Take Si3Ge3SnC (Pm). Which biaxial strain in the (001) plane gives it a volume per atom of 20.5 Å³, to within 0.1 Å³? We'll find out by running PET-OMat-S in UPET. Runs are possible at 0, +1, +2 and +3 %. That's the full list.

The first run is at 0 %, and it gives 20.2 Å³. So far the value is too low. We know that stretching a crystal usually gives it more volume. So the next setting is +1 %. It gives 20.5 Å³. That is close enough to 20.5 Å³. The search is done after two runs.